One at a time, 9 sheets that contain tin are calculated with r2SCAN+D3(BJ) in VASP 6.6.1 until one gives a band gap of 0.982 eV within 0.060 eV.

From earlier calculations, the mean nearest-neighbour distance of every candidate is already known and is given in the following table.

| candidate | form | mean nearest-neighbour distance (Å) |
|---|---|---|
| BaSnF4 | single layer | 2.32 |
| HfSn2SeS5 | single layer | 2.56 |
| SnSe2 | 2 layers | 2.71 |
| SnTeS | 5 layers | 2.73 |
| PtSn2Se5S | single layer | 2.50 |
| Pt2SnSe4S2 | single layer | 2.47 |
| CdSnS2 | 3 layers | 2.54 |
| Hf2Sn2Se5S3 | 2 layers | 2.61 |
| HfSn2S6 | single layer | 2.55 |

Within sheets that contain tin, previous results link a larger mean nearest-neighbour distance mostly to a smaller band gap. The next candidate is chosen with this in mind.

The first candidate, BaSnF4, gives a band gap of 4.577 eV. Next is Hf2Sn2Se5S3, whose mean nearest-neighbour distance of 2.61 Å is larger. Its result is 1.117 eV. Since the value is too high, SnSe2 is tried next, having a larger mean nearest-neighbour distance of 2.71 Å. It yields 1.022 eV. The result matches the target of 0.982 eV, so this crystal is the one sought.